Among 10 crystals of space group C2/m, the search looks for one with a minimum direct gap of 2.2 eV, within 0.1 eV. Each candidate is calculated separately with PBEsol+D3(BJ) in GPAW. The crystal structures were relaxed beforehand with a different method, PBEsol. Already known for every candidate is the mean atomic mass, listed here:

```
candidate  mean atomic mass (u)
KHgO                         85
KHgSe                       106
KHgTe                       122
KHgS                         91
MgZnO2                       30
Li4BrCl3                     27
NaN3                         16
Ga2O3                        37
Cd2As2O7                     44
ZnSiO3                       28
```

Earlier results for crystals of space group C2/m show that those with a higher mean atomic mass mostly have a smaller minimum direct gap. The search uses this to choose the next candidate.

For KHgO, the first candidate, the result is 1.0 eV. Since the value is below the target, a crystal with a lower mean atomic mass is chosen next. This is Cd2As2O7, at 44 u, and it gives 2.0 eV. A straight line through the last two results puts the target at a mean atomic mass of about 36 u. Of the remaining candidates, Ga2O3 comes nearest, at 37 u, and gives 2.2 eV. This crystal is the one that was looked for, and the search ends after three runs.